We look for the biaxial strain in the (0001) plane that brings the density of Al2GaAs2P (P3m1) to 3.834 g/cm³ (tolerance 0.010 g/cm³), calculating with WC in GPAW 26.7.0. The choice is limited to -1, 0, +1 and +2 %. Settings in between can't be run.

At 0 %, the result is 3.810 g/cm³. So far the result is too low. We know that stretching a crystal usually lowers its density. That points to -1 %, which gives 3.866 g/cm³. No available setting hits 3.834 g/cm³. It lies between the results of the neighbouring settings -1 % and 0 %, and both miss the tolerance. Closest is 0 % at 3.810 g/cm³. By linear interpolation, the target would be reached at about -0.4 %.